Reaching a target lattice parameter c in MgSc2O4 (R3m) by varying the pressure

Goal: a lattice parameter c of 24.7670 Å for MgSc2O4 (R3m), within 0.0400 Å, by choosing the pressure. Method: PBEsol, run in VASP 6.6.1. Only the settings 0, 2.5, 5 and 10 GPa are open to us.

The search starts at 2.5 GPa, which gives 25.3767 Å. At this point the value is too high. A known fact helps here: pressure usually shortens the lattice parameters. It points the search toward 10 GPa. The value for 10 GPa is 24.7850 Å. This falls within the tolerance. No further runs are needed.